Target: a volume per atom of 29.043 Å³, within 0.500 Å³, among 13 crystals that contain bromine. Each candidate is calculated in turn with PET-MAD-S 1.6 in UPET. The mean atomic mass of each candidate is already known:

```
candidate                   mean atomic mass (u)
CsScBr3 (cubic perovskite)                  83.5
Na4MgTe2Br2 (I4/mmm)                        59.0
NaAsBrN (R3m)                               48.0
ScP2S4Br (P4/mmm)                           39.4
Cd3Br2Cl2F2 (Fmmm)                          67.3
CsScBrCl2 (P4/mmm)                          65.7
KTlBr2 (P-3m1)                             100.8
NaAgBrCl (R3m)                              61.6
Cs4Au4I7Br5 (Cmm2)                         130.4
Ge4P2IBr (Cm)                               69.9
Zn6As3BrCl2 (P31m)                          64.0
KLi3Tl2I3Br3 (Cm)                           90.8
CaPdBr6 (R-3)                               78.2
```

For crystals that contain bromine, earlier results show mean atomic masses and volumes per atom rising together in most cases, and the choice of candidates follows this. First, Cd3Br2Cl2F2 is calculated: 28.508 Å³. To raise the result, Ge4P2IBr is chosen for its higher mean atomic mass of 69.9 u. It gives 23.592 Å³. The result for Ge4P2IBr moved away from the target, against the rule of thumb, so the mean atomic mass does not decide alone. The search continues. Since the value falls short of the target, CsScBr3 follows, with a higher mean atomic mass (83.5 u) and a result of 32.066 Å³. By a straight line through the two latest results, the target lies near a mean atomic mass of 78.6 u. CaPdBr6, at 78.2 u, is nearest and gives 28.770 Å³. This is within tolerance of the target, 29.043 Å³, so this crystal is the one sought. The search took four runs.